This section finds the strain along [1-100] under uniaxial stress at which the density of WMoC (P3m1) comes to 13.327 g/cm³, within 0.010 g/cm³, using calculations with PBEsol in SIESTA. Calculations are available only at -4.5, -3, -1.5 and 0 %.

The first run, at 0 %, gives 13.049 g/cm³. The value found up to this point is too low. Stretching a crystal usually lowers its density, so the search moves to -1.5 %, where the result is 13.142 g/cm³.

Drawing a straight line through the last two results puts the target near -4.5 %. The run is made at -4.5 %, the nearest available setting, and gives 13.322 g/cm³. The result is within the tolerance, and with that the search is complete after three runs.